Among 12 crystals that contain germanium, we are looking for one with a band gap of 1.367 eV, within 0.090 eV. We compute the band gap for one crystal after another, using revPBE in GPAW. The geometry of each crystal comes from an earlier relaxation with PBEsol.

The mean atomic mass is known for each crystal on the list:

\begin{tabular}{lrr}
\hline
candidate & structure & mean atomic mass (u) \\
\hline
Cd2GeSnO6 & R3 & 51.2 \\
Si4Ge5Sn & Cm & 59.4 \\
Hf2TiGeO8 & P2 & 50.5 \\
WGeO5 & I4mm & 48.1 \\
Si4GeSn & Imm2 & 50.6 \\
GeO2 & rutile & 34.9 \\
Si5Ge3SnC3 & P3m1 & 42.8 \\
Si2Ge3SnN8 & Pm & 36.1 \\
Pt4Si3Ge & Pmn2\_1 & 117.2 \\
Co2Ni2SiGe & Pm & 56.0 \\
Pt2SiGe & P2\_1/m & 122.7 \\
ZrNi3Si3Ge & Pm & 53.0 \\
\hline
\end{tabular}

We can use a trend from earlier results: among crystals that contain germanium, when the mean atomic mass goes up, the band gap mostly goes down. So when the band gap should be smaller, we pick a candidate whose mean atomic mass is higher.

We begin with Co2Ni2SiGe. The calculation gives 0.000 eV.

With the value below the target, GeO2 is tried next for its lower mean atomic mass of 34.9 u. The result is 1.399 eV.

This result is close enough to 1.367 eV, which makes it the crystal we were after.